Calculations with WC in Quantum ESPRESSO 7.5 are used to find the share of N replaced by C at which ZrN (rock salt) has a density of states near the Fermi level of 0.290 states/eV per atom, within 0.008 states/eV per atom. Before these calculations, the structures were relaxed with PBE. Only the settings 0, 33.3, 66.7 and 100 % are available for runs.

The initial calculation is performed at 66.7 % and yields 0.214 states/eV per atom.

The value falls short of the target. Since the direction is not known from a single run, a second run is made at 100 %, giving 0.166 states/eV per atom.

The last two runs, joined by a straight line, point to about 14 %. The nearest setting that can be used is 0 %, where 0.333 states/eV per atom is found.

A straight line through the last two runs reaches the target at about 26 %. The nearest available setting, 33.3 %, gives 0.285 states/eV per atom.

This is within the tolerance, and the search ends after four runs.

A complete list of the runs, in the order in which they were carried out, is given below.

<table>
<tr><th>share replaced (%)</th><th>DOS within 0.4 eV of the Fermi level (states/eV per atom)</th></tr>
<tr><td>66.7</td><td>0.214</td></tr>
<tr><td>100</td><td>0.166</td></tr>
<tr><td>0</td><td>0.333</td></tr>
<tr><td>33.3</td><td>0.285</td></tr>
</table>